## Screening crystals that contain sodium for a target effective hole mass

Which of 14 crystals that contain sodium has an effective hole mass of 0.636 mₑ, within 0.060 mₑ? The effective hole mass is calculated with HSE06 in VASP, one candidate at a time.

Values of minimum direct gap for the candidates, taken from earlier calculations:

| candidate | structure | minimum direct gap (eV) |
|---|---|---|
| NaAlCd2Te4 | I-42m | 2.00 |
| Na2BiSbO4 | C2 | 2.21 |
| CsNa2Bi | Heusler | 0.55 |
| Na2InH4BrO4 | P4/nmm | 4.78 |
| NaTaO2 | P6_3/mmc | 2.37 |
| CsNa2P | Heusler | 1.60 |
| Na2InH4IO4 | P4/nmm | 4.42 |
| NaGaS2 | I-42d | 3.84 |
| Na2AlGaS4 | I-4 | 4.32 |
| CsNa2As | Heusler | 1.19 |
| Na2InH4O4F | P4/nmm | 5.13 |
| Na2AlBSe4 | I-4 | 3.70 |
| NaBeBi | P6_3/mmc | 1.29 |
| CsNa2Sb | Heusler | 1.33 |

Among crystals that contain sodium, those with a larger minimum direct gap have mostly had a larger effective hole mass in earlier results, and the choice of candidates follows this.

Starting with CsNa2Sb gives 0.252 mₑ. The result is too low, so NaAlCd2Te4 follows, with a larger minimum direct gap of 2.00 eV. It yields 0.360 mₑ. The last two results, joined by a straight line, reach the target at a minimum direct gap of about 3.71 eV. Of the remaining crystals, Na2AlBSe4 with 3.70 eV is closest. It gives 0.503 mₑ. This is too low, so a crystal with a larger minimum direct gap comes next: NaGaS2, with 3.84 eV. It gives 0.675 mₑ. With the result inside the tolerance of the target, this crystal is the one sought. The search took four runs.